### Finding the pressure that gives Ag2Ge2O3 (R-3m) the change in volume per atom we want

So, for Ag2Ge2O3 (R-3m): which pressure brings its change in volume per atom to -4.42 %, to within 0.20 %? We'll work it out with PBEsol, using GPAW. We can only run it at 1.5, 3, 4.5 and 6 GPa, so those are the settings to pick from.

At 6 GPa, the result is -5.82 %.

Here the first run already used the outermost setting and landed too low. With only one side left to try, we take 3 GPa, and the result is -3.15 %.

The linear estimate from the last two runs puts the target at about 4.4 GPa. At 4.5 GPa, the nearest option, we get -4.54 %.

This result meets the target within the tolerance, and with three runs made, we're finished.